A density of states near the Fermi level of 0.334 states/eV per atom, within 0.030 states/eV per atom, is wanted from one of 17 crystals that contain molybdenum. Calculations with PBEsol in VASP 6.6.1 test the candidates one after another.

We already know the mean nearest-neighbour distances from earlier calculations. They are:

```
candidate          mean nearest-neighbour distance (Å)
TaNbMo2Si4 (Pmmm)                                 2.54
TaCr2MoN4 (Pmm2)                                  2.09
CrMoN2 (P4/mmm)                                   2.09
V3CrMoN5 (P3m1)                                   2.05
WMo3N4 (P2/m)                                     2.16
Sr2MoO4 (I4/mmm)                                  2.12
HfMo3N4 (C2/m)                                    2.17
HfMoN2 (Pmm2)                                     2.20
IrMoO5 (Amm2)                                     1.88
Rh9Mo (P-6m2)                                     2.66
FePt2Mo (P4/mmm)                                  2.68
Mo2Si3C5 (P3m1)                                   1.91
Ta3Mo (P4/mmm)                                    2.81
Nb2W2Mo3 (R3m)                                    2.69
Zr2V3W4Mo (Cmm2)                                  2.61
Li7Mo (Fm-3m)                                     2.92
ZrVMo2Si4 (Pmm2)                                  2.54
```

A guide for crystals that contain molybdenum: when the mean nearest-neighbour distance is larger, the density of states near the Fermi level is mostly higher. Earlier results show this.

We start with TaCr2MoN4, which gives 0.479 states/eV per atom. Since the value is too high, the next candidate has a smaller mean nearest-neighbour distance. That is Mo2Si3C5, with 1.91 Å. Its result is 0.342 states/eV per atom. So this crystal is the one. The search took two runs.